Which of these 9 crystals with the Heusler structure has a shear modulus of 99.01 GPa, to within 3.00 GPa? We find out by calculating candidates one after another with PBEsol in VASP.

The mean nearest-neighbour distance for each candidate is already known from earlier calculations:

| candidate | mean nearest-neighbour distance (Å) |
|---|---|
| YInCu2 | 2.832 |
| YInAg2 | 2.978 |
| Ga2CoRu | 2.532 |
| NbAlNi2 | 2.565 |
| YInAu2 | 2.980 |
| KNa2Bi | 3.394 |
| AlFe2Sn | 2.564 |
| TiTaMo2 | 2.740 |
| Al2CoRu | 2.517 |

Within crystals with the Heusler structure, the shear modulus is mostly lower when the mean nearest-neighbour distance is larger, based on earlier results. We lean on that here. The first candidate is NbAlNi2, and its shear modulus comes out at 56.90 GPa. The result is below target, so a smaller mean nearest-neighbour distance is called for. Al2CoRu has 2.517 Å and comes out at 119.98 GPa. Above target, so on to AlFe2Sn, where the mean nearest-neighbour distance is larger (2.564 Å). It gives 97.27 GPa. That matches the target of 99.01 GPa, and the search ends with this crystal.